The task is to find the biaxial strain in the (0001) plane at which Fe3CoNiPt (P3m1) has a net spin moment per atom of 1.517 μB, within 0.008 μB. Each trial is a PBEsol calculation in the unnamed code. All geometries were taken from earlier relaxations with LDA. It should be borne in mind that the computations are limited to -2.25, -1.5, -0.75 and 0 %.

Starting at 0 %, the result is 1.684 μB. The opening run, at an extreme setting, gave too high a value. That leaves settings on a single side. Next is -1.5 %, with a result of 1.581 μB. A linear estimate from the last two runs puts the target at roughly -2.43 %. The nearest setting we can use is -2.25 %, and there the result is 1.521 μB. That result is close enough to the target of 1.517 μB, and the search ends after three runs.